For YScO3 (Pnma), I want the biaxial strain in the (001) plane that puts the density at 4.58 g/cm³, within 0.01 g/cm³. The runs use PBE in VASP. I can give results for 0, +1.5, +3 and +4.5 % only, since these are the settings at which runs are possible.

At +1.5 %, the first result is 4.74 g/cm³. Because stretching a crystal usually lowers its density and the current value is too high, the next setting to try is +3 %. It gives 4.66 g/cm³. From a straight line through the last two points, the target should lie at about +4.5 %. The closest setting I can use is +4.5 %, and it gives 4.58 g/cm³. This is within the tolerance, so I stopped after three runs.